Selecting one of the crystals of space group Pmm2 by its density

Among 13 crystals of space group Pmm2, we seek one whose density is 5.4 g/cm³, to within 0.2 g/cm³. Each candidate is calculated in turn with PBE, using CP2K. The known values of the mean atomic mass for the candidates are given in the following table.

| candidate | mean atomic mass (u) |
|---|---|
| YSc2InN4 | 43.7 |
| Al5NiCu2 | 40.1 |
| LaInPtSi2 | 101.0 |
| TaGeSnC | 96.1 |
| Al3Ru2W3 | 104.3 |
| PbSnS2 | 97.5 |
| ZrWS2 | 84.8 |
| ZrVSnC | 68.2 |
| GeBi2Te2Se2 | 129.1 |
| TaNb3Sb2As2 | 106.6 |
| HfSiSnC | 84.3 |
| TiTaW2Si4 | 88.6 |
| ZrTiTa2Si4 | 76.7 |

Among crystals of space group Pmm2, a higher mean atomic mass has mostly gone together with a higher density in earlier results. We use this tendency to choose among the candidates. The first calculation, for ZrVSnC, yields a density of 5.9 g/cm³. The value lies above the target, which points to a crystal with a lower mean atomic mass. For YSc2InN4, with 43.7 u, the result is 5.7 g/cm³. Too high a value calls for a lower mean atomic mass. The next candidate is Al5NiCu2, at 40.1 u, and it yields 4.7 g/cm³. With these results in hand, the search ends without a match. Taken together with the rule that guided the search, the evidence places the wanted crystal's mean atomic mass between 40.1 u and 43.7 u, yet none of the untried candidates falls in that interval. The closest value found was that of YSc2InN4, at 5.7 g/cm³.